# Which thickness of a film with (001) faces brings the mean nearest-neighbour distance of PaC2 (I4/mmm) to a set value?

Which thickness of a film with (001) faces gives PaC2 (I4/mmm) a mean nearest-neighbour distance of 1.6560 Å, to within 0.0010 Å? Runs with r2SCAN in VASP 6.6.1 settle the question. Only the settings 6.1, 9.1, 12.2 and 15.2 Å are available for runs.

You start at 12.2 Å and obtain 1.6793 Å. Too high, and with only one point you cannot tell the direction. The next run, at 15.2 Å, gives 1.6837 Å. The direction was wrong. A run at 6.1 Å, on the opposite side, gives 1.6560 Å. That meets the target within the tolerance. The search ends here, after three runs.